ZrB2 (P6/mmm): volume per atom against share of Zr replaced by V

The task is to determine the share of Zr replaced by V that brings the volume per atom of ZrB2 (P6/mmm) to 7.7 Å³, allowing a deviation of 0.1 Å³. Each run is a PET-OMAD-S calculation in UPET 0.3.1. Consider only 0, 33.3, 66.7 and 100 %, since runs at any other setting are not possible here.

Start with 33.3 %. The result is 9.3 Å³. The value is above the target, and a single point gives no direction. We therefore try 100 %, which gives 7.7 Å³. The result is within the tolerance of the target value, so no further run is needed. The search took two runs.